Which of 11 films with (110) faces has an ionisation energy of 5.090 eV, within 0.060 eV? We calculate the ionisation energy with LDA in VASP, one candidate at a time. The geometry of each crystal comes from an earlier relaxation with PBE, a separate method.

The following table collects the band gap of each candidate from earlier calculations.

```
candidate     crystal structure                    film  band gap (eV)
Y2Si2O7(110)               C2/m                  16.3 Å           4.08
ZnSe2(110)                 Pa-3                   6.7 Å           0.63
B7P5N2(110)                   –  11 Å, N at the surface           0.32
AgGaS2(110)                   –   8 Å, S at the surface           1.53
GeSn(110)           zinc blende        11.0 Å, H-capped           0.22
SiC(110)            zinc blende        15.5 Å, H-capped           1.63
SnSiO4(110)              C222_1                  15.8 Å           2.41
SnS(110)                   Pnma                   3.8 Å           0.93
InAs(110)           zinc blende                  10.9 Å           0.48
InP(110)            zinc blende                   6.3 Å           0.63
GaN(110)            zinc blende                   9.7 Å           1.42
```

Earlier results tell us something helpful about films with (110) faces: those with a larger band gap mostly have a higher ionisation energy. We let this guide the search.

Starting with SnS(110), we get an ionisation energy of 5.479 eV.

Too high. The next candidate should have a smaller band gap, so we take InAs(110), at 0.48 eV, and get 5.063 eV.

This is within the tolerance of the target, so this crystal is the one we were looking for.